The task: find the pressure that gives Ge4Te3Se (C2/m) a lattice parameter c of 6.86 Å, within 0.01 Å. We calculate with PBEsol in GPAW. Only a fixed set of settings is available: 0, 2, 4 and 8 GPa.

We start at 2 GPa. The result is 7.03 Å.

Physics points the way here: pressure usually shortens the lattice parameters. With the value too high, we pick 8 GPa. The result is 6.86 Å. At 8 GPa we get 6.86 Å. That meets the target, after two runs in total.